# Mg3Zn2O5 (C2/m): finding the thickness of a film with (100) faces that gives the wanted mean nearest-neighbour distance

Here we look for a thickness of a film with (100) faces that brings the mean nearest-neighbour distance of Mg3Zn2O5 (C2/m) to 2.00 Å. The tolerance is 0.01 Å. The runs use SevenNet-l3i5 in SevenNet 0.13.0. Keep the available settings in mind. They are 4.3, 8.7, 13 and 17.3 Å, and nothing in between.

Our first setting is 17.3 Å. It gives 2.06 Å. Since the first setting was at the end of the list and gave a value that is too high, the remaining settings all lie on one side. We take 8.7 Å. The result is 2.00 Å. This is close enough to the target of 2.00 Å, and we stop after two runs.